Which of 11 crystals that contain magnesium has a maximum zone-centre phonon frequency without LO shift of 229.2 cm⁻¹, to within 30.0 cm⁻¹? Each candidate is calculated in turn with PBEsol in VASP. For each candidate, the mean atomic mass is known in advance:

```
candidate  structure  mean atomic mass (u)
RbMgBi        P4/nmm                106.25
MgNb2O6         C2/m                 34.01
MgCrO4      I4_1/amd                 23.38
CaMgC2O6         R-3                 18.44
MgTiO3          C2/m                 24.03
Mg6WTeO12        R-3                 32.46
MgHf            R-3m                101.40
MgHg2O3         P3m1                 78.91
MgS         wurtzite                 28.18
Mg2TiGeO6       C2/m                 26.51
MgZn4CdO6       P2/m                 41.19
```

In earlier results for crystals that contain magnesium, those with a higher mean atomic mass have mostly had a lower maximum zone-centre phonon frequency without LO shift. This trend, which holds for crystals that contain magnesium, is used to guide the choice.

Starting with MgCrO4, the result is 964.1 cm⁻¹. Too high, so MgHg2O3 is chosen next for its higher mean atomic mass of 78.91 u. Its result is 575.9 cm⁻¹. This is too high, so a crystal with a higher mean atomic mass is tried next: RbMgBi, whose mean atomic mass is 106.25 u. It gives 242.4 cm⁻¹. This is the crystal that matches 229.2 cm⁻¹, so the search finishes here.